### Search among crystals that contain molybdenum for a target density

Target: a density of 8.8 g/cm³, within 0.1 g/cm³. Candidates: 11 crystals that contain molybdenum. Each is calculated in turn with PBE+D3(BJ) in GPAW 26.7.0. For every candidate, the mean atomic mass is already known. It is listed below.

```
candidate,structure,mean atomic mass (u)
VMoSe4,P-6m2,77
TaW2MoSe8,P-6m2,106
MoSeS,Pm,69
MoN,WC type,55
Nb3MoS8,P-6m2,53
TaW2MoS8,Pmm2,75
W3MoSe5S3,P3m1,95
NbMoSe2S2,Pm,68
MoSbF,P-6m2,79
WMo3S8,Pmm2,61
ReW2MoSe8,P3m1,107
```

The choice follows a trend seen in earlier results for crystals that contain molybdenum. There, a higher mean atomic mass mostly means a higher density. The first candidate is MoSeS. Its density is 6.2 g/cm³. Too low, so the search moves to a higher mean atomic mass. TaW2MoSe8 has 106 u and gives 8.8 g/cm³. This is the one that was looked for, with the target of 8.8 g/cm³ met.